We want to find the biaxial strain in the (11-20) plane that brings the density of MgZnCdO3 (P3m1) to 6.343 g/cm³, with a tolerance of 0.010 g/cm³, using SevenNet-0 calculations in SevenNet. The setting cannot be varied freely here, because results can be obtained at -2, -1, 0, +1 and +2 % and at no other values.

Our first run is made at 0 %, and it gives 6.212 g/cm³. At this stage the value is too low. It is known that stretching a crystal usually lowers its density, and so the setting -1 % should bring the value closer to the target. The run gives 6.275 g/cm³. If the last two results are joined by a straight line, the target falls at about -2.1 %. We calculate at -2 %, the available setting nearest to it, and get 6.337 g/cm³. This falls within the tolerance, and with it the search ends after three runs in all.